## Selection from crystals that contain arsenic by minimum direct gap

The aim is to identify, among 12 crystals that contain arsenic, one with a minimum direct gap of 0.6 eV (within 0.1 eV), calculating candidates one after another with G0W0@PBE in ABINIT 10.8.3. All crystal structures were relaxed beforehand with PBEsol. The table that follows gives the mean atomic mass of each candidate, known in advance.

```json
[
  {"candidate": "Sr3SbAs (Pm-3m)", "mean atomic mass (u)": 92},
  {"candidate": "GaInAsP (P3m1)", "mean atomic mass (u)": 73},
  {"candidate": "Al2InAs2P (Cm)", "mean atomic mass (u)": 58},
  {"candidate": "Ga2InAsP2 (P3m1)", "mean atomic mass (u)": 65},
  {"candidate": "Al2InAsP2 (P3m1)", "mean atomic mass (u)": 51},
  {"candidate": "CsSr2AsCl2 (P-6m2)", "mean atomic mass (u)": 76},
  {"candidate": "CaMg2BiAs (P3m1)", "mean atomic mass (u)": 75},
  {"candidate": "TiCoAs (half-Heusler)", "mean atomic mass (u)": 61},
  {"candidate": "AlInSbAs (Pmm2)", "mean atomic mass (u)": 85},
  {"candidate": "CaMgAsI (Pmm2)", "mean atomic mass (u)": 67},
  {"candidate": "KSr2AsI2 (P-6m2)", "mean atomic mass (u)": 91},
  {"candidate": "NaMgAs (P4/nmm)", "mean atomic mass (u)": 41}
]
```

For crystals that contain arsenic, earlier results indicate that the minimum direct gap is mostly smaller where the mean atomic mass is higher. This relation was used to choose candidates.

For CaMg2BiAs, the first candidate, the result is 1.1 eV. The value lies above the target. The search therefore moves to AlInSbAs, whose mean atomic mass of 85 u is higher, and obtains 0.6 eV. This crystal is therefore the one sought, and the search ends here.